## Required thickness of a film with (010) faces for a given ionisation energy of SbPO4 (P2_1/m)

Goal: find the thickness of a film with (010) faces that brings the ionisation energy of SbPO4 (P2_1/m) to 6.929 eV within 0.006 eV, using PBEsol calculations in VASP 6.6.1. Only the following settings can be run: 7.3, 10.9, 14.6 and 18.2 Å.

A first calculation at 10.9 Å yields 6.846 eV.

That is too low, and one run does not tell me which direction to go, so I tried 18.2 Å next. It gives 6.795 eV.

Moving that way took the result further from the target. At 7.3 Å, on the other side, I get 6.925 eV.

That is within tolerance, so I stopped there.